# Worked exercise: finding the biaxial strain in the (11-20) plane that gives HfTiN2 (P-6m2) a chosen volume per atom

Problem: at which biaxial strain in the (11-20) plane does the volume per atom of HfTiN2 (P-6m2) reach 10.08 Å³, within 0.02 Å³? We answer this with calculations using PBEsol in VASP 6.6.1. The calculations are limited to the settings -3, -2, -1 and 0 %.

At 0 %, the calculation gives 10.36 Å³. The value so far is too high. We know that stretching a crystal usually gives it more volume. This tells us which side to search. The next setting is -2 %, and it gives 10.07 Å³. The result agrees with the target 10.08 Å³ within the tolerance. We stop after two runs.